The substitution energy of point defects in crystals that contain indium and the search for a target value

Which of 12 point defects in crystals that contain indium has a substitution energy of 3.7 eV, within 0.1 eV? To find out, the substitution energy is calculated with PET-OMat-S in UPET for one candidate at a time. As a starting point, earlier calculations supply the change in volume per atom of each candidate, summarised below.

```
candidate   crystal structure                                                                defect  change in volume (%)
GaInCdSe4                 I-4                                            Pb-doped, cell of 35 atoms                  2.67
GaIn2Sb3                 P3m1                                            Mg-doped, cell of 24 atoms                  0.74
ScInTe2                   R3m                                            Sb-doped, cell of 28 atoms                 -0.71
GaInSe3                   R32                                            Si-doped, cell of 30 atoms                 -0.40
GaInCu2O4               P-3m1                                            Si-doped, cell of 32 atoms                 -1.48
In4AsP3                   R3m                                            Pb-doped, cell of 32 atoms                  1.19
NaInSe2                  R-3m                                            Si-doped, cell of 28 atoms                 -1.83
GaIn3As2P2                R3m                                            Si-doped, cell of 32 atoms                 -0.40
In2SbP                   P3m1  Si-doped, +0.5% biaxial strain in the (0001) plane, cell of 36 atoms                 -0.63
GaInN2                     Cm                                             C-doped, cell of 36 atoms                  0.57
Ti2InN               P6_3/mmc                                            Se-doped, cell of 32 atoms                  4.80
GaIn3O6                    R3                                            Si-doped, cell of 40 atoms                 -1.85
```

To guide the choice, we rely on earlier results for point defects in crystals that contain indium: in these, a larger change in volume per atom is mostly found together with a higher substitution energy.

Our first calculation is for Sb-doped ScInTe2, and the result is 1.3 eV. This is too low, so the next candidate should have a larger change in volume per atom. We take Pb-doped GaInCdSe4, with a change in volume per atom of 2.67 %, and obtain 1.4 eV. Since the value is too low, we choose Se-doped Ti2InN, which has a larger change in volume per atom of 4.80 %. The calculation yields 3.7 eV. With this value inside the tolerance, the search is complete after three runs, and this crystal is the one sought.